Biaxial strain in the (001) plane needed for a chosen volume per atom in BaS (rock salt)

Target: a volume per atom of 32.982 Å³ for BaS (rock salt), within 0.050 Å³. Setting: biaxial strain in the (001) plane. Method: r2SCAN in VASP 6.6.1. The available settings are limited to -1, -0.5, 0, +0.5 and +1 %.

The search opens with a run at 0 %. The result is 33.102 Å³.

The current value is too high. It is known that stretching a crystal usually gives it more volume, so -1 % is the sensible next setting. It gives 32.569 Å³.

Since the target falls between the results at -1 % and 0 %, we try -0.5 %, which lies in between. The result is 32.839 Å³.

The target of 32.982 Å³ lies between what -0.5 % and 0 % give, and those two are neighbours, so no setting remains to try. Neither result is within tolerance. The best available is 0 % with 33.102 Å³, and linear interpolation suggests about -0.23 %.